Using PET-OMAD-S in UPET 0.3.1, we calculate the Young's modulus of 12 crystals that contain titanium one at a time until we find one at 247.99 GPa, within 10.00 GPa. Below are the values of volume per atom for all candidates, as obtained in earlier calculations.

```json
[
  {"candidate": "TiO2 (C2/m)", "volume per atom (Å³)": 11.794},
  {"candidate": "TiMo3CN3 (P3m1)", "volume per atom (Å³)": 9.824},
  {"candidate": "Zr2HfTiSi8 (Amm2)", "volume per atom (Å³)": 15.627},
  {"candidate": "TiAl3 (I4/mmm)", "volume per atom (Å³)": 15.597},
  {"candidate": "TiSF2 (P4/mmm)", "volume per atom (Å³)": 17.392},
  {"candidate": "Ti3InN4 (Pm-3m)", "volume per atom (Å³)": 10.196},
  {"candidate": "TiTa2VSi4 (Pmm2)", "volume per atom (Å³)": 14.631},
  {"candidate": "Ti2CuAg (P4/mmm)", "volume per atom (Å³)": 14.947},
  {"candidate": "TiMo3 (Cmmm)", "volume per atom (Å³)": 15.346},
  {"candidate": "HfTi2B6 (R-3m)", "volume per atom (Å³)": 8.896},
  {"candidate": "Ti2GaCu (P4/mmm)", "volume per atom (Å³)": 14.441},
  {"candidate": "TiAlRu2 (Heusler)", "volume per atom (Å³)": 13.625}
]
```

Among crystals that contain titanium, a larger volume per atom has mostly gone together with a lower Young's modulus in earlier results. That trend helps decide which candidate to try next.

The first candidate is TiMo3CN3, and its Young's modulus comes out as 489.91 GPa. The result is above the target, which points to a crystal with a larger volume per atom. Next is TiTa2VSi4 (14.631 Å³), giving 161.99 GPa. Drawing a straight line through the last two results, we expect the target at a volume per atom of roughly 13.370 Å³. TiAlRu2, with 13.625 Å³, is the nearest remaining candidate and gives 249.68 GPa. This crystal is the one we were looking for, so the search stops here.